## Selecting among crystals of space group R3m by elastic constant C11

The question is which of 9 crystals of space group R3m has an elastic constant C11 of 66.78 GPa, within 8.00 GPa. The elastic constant C11 is calculated with PET-MAD-S 1.6 in UPET, for one candidate at a time.

The table below lists the volume per atom of each candidate. These values come from earlier calculations.

```
candidate    volume per atom (Å³)
TlSiP                        24.8
HgZnTe2                      31.9
B4SbAs2P                     14.3
Al2GaIn2As5                  25.1
AlGa4Sb5                     29.0
HfSiC2                       13.1
Ga7Sb6As                     28.0
Zn4CdSe2S3                   22.0
NaSbTeSe                     28.9
```

For crystals of space group R3m, a larger volume per atom mostly goes with a lower elastic constant C11. The search uses this as a guide.

First, HfSiC2 is calculated. The result is 277.69 GPa.

Since this is too high, NaSbTeSe is chosen next. Its volume per atom, 28.9 Å³, is larger. It gives 62.07 GPa.

This is the crystal that was looked for. The search ends here.